Setting the thickness of a film with (001) faces to match a wanted band gap for Na2S (Pnma)

At what thickness of a film with (001) faces does Na2S (Pnma) reach a band gap of 2.48 eV, to within 0.02 eV? To find out, we run HSE06@PBE calculations in GPAW 26.7.0 at several settings. The structures used here were relaxed beforehand with PBEsol. The settings available for a run are 4.2, 8.3, 12.5 and 16.6 Å, and nothing in between.

Running at 16.6 Å first, we obtain 2.90 eV. With the first run at the end of the range already too high, every remaining candidate lies on one side. The workflow picks 8.3 Å and obtains 2.83 eV. Still short of the target after a step in the right direction. At 4.2 Å, further along, the value is 2.48 eV. This meets the target within the tolerance. The search took three runs in total.

For reference, here are all of the runs from this section in the order they were made.

| thickness (Å) | band gap (eV) |
|---|---|
| 16.6 | 2.90 |
| 8.3 | 2.83 |
| 4.2 | 2.48 |